Among 9 crystals that contain oxygen, the aim was to find one with a minimum direct gap of 4.8 eV, within 0.1 eV. Each candidate was calculated separately with PBEsol+D3 in GPAW. All crystals had first been relaxed with PBEsol, and these structures were then used for the calculations.

The known mean atomic mass of the candidates is listed in the next table.

```
candidate  structure  mean atomic mass (u)
Si2GeSnO8       Cmm2                    31
SnSiO4        P2_1/c                    35
RbCuH2O2          C2                    31
BaCO3           R-3c                    39
SrCO3           R-3c                    30
CO2         P4_12_12                    15
MgCO3           R-3c                    17
MgZn2O3         P3m1                    34
CaCO3           R-3c                    20
```

Earlier results showed a trend for crystals that contain oxygen: those with a higher mean atomic mass mostly had a smaller minimum direct gap. This guided which candidate was tried.

1. The first calculation was for SnSiO4, and the result was 1.9 eV.
2. Since the result was below the target, I moved to a lower mean atomic mass and took CaCO3 (20 u). This gave 5.1 eV.
3. To bring the value down, a candidate with a higher mean atomic mass was needed. The choice was SrCO3, at 30 u, and its result was 4.8 eV.

This matched the target of 4.8 eV, and the search was stopped.